Finding the strain along [0001] under uniaxial stress that gives AuSn (NiAs type) the volume per atom we want

The question here is at which strain along [0001] under uniaxial stress the volume per atom of AuSn (NiAs type) reaches 22.811 Å³, within 0.010 Å³. We'll answer it with HSE12 calculations in the unnamed plane-wave code. Keep in mind that the choices are -1, -0.5, 0, +0.5 and +1 %. We can't do a run at any other setting.

The first run, at 0 %, gives 22.880 Å³. We know that stretching a crystal usually gives it more volume. With the current value too high, the sensible next step is −1 %, and that gives 22.759 Å³.

From a straight line through the last two runs, the target should be around −0.57 %. We run at −0.5 %, the nearest available setting, and get 22.818 Å³. That's within the tolerance of the target, so we can stop here.